A target band gap among crystals of space group R3

Among 13 crystals of space group R3, we seek one with a band gap of 1.33 eV, allowing a deviation of 0.20 eV. Each candidate is calculated separately with PBE, using VASP 6.6.1. The geometries come from an earlier relaxation with PBEsol and were kept as they were for the present calculations. The following table lists the candidates together with their mean atomic masses, which were available beforehand.

| candidate | mean atomic mass (u) |
|---|---|
| Ce2SnPbO6 | 70.21 |
| Al3GaO6 | 24.67 |
| CrIr3Si4 | 92.62 |
| Y3AlO6 | 38.97 |
| LaSc2RuO6 | 42.59 |
| Hf3Si3N8 | 52.27 |
| BaCe2SnO6 | 63.23 |
| ZnCdGe2O6 | 41.90 |
| NbCr2AlSe6 | 69.77 |
| TiGa3O6 | 35.30 |
| ScGaIn2O6 | 44.03 |
| AlGa3O6 | 33.21 |
| AlGaIn2Se6 | 80.02 |

Among crystals of space group R3, earlier results indicate that a higher mean atomic mass mostly goes with a smaller band gap, so the search was steered by the mean atomic mass of each candidate. A first calculation, for Hf3Si3N8, returns 2.81 eV. The result is too high. A crystal with a higher mean atomic mass is chosen next, namely Ce2SnPbO6, with 70.21 u, and the calculation gives 1.23 eV. With this the search ended, since this crystal meets the target of 1.33 eV, after two runs in total.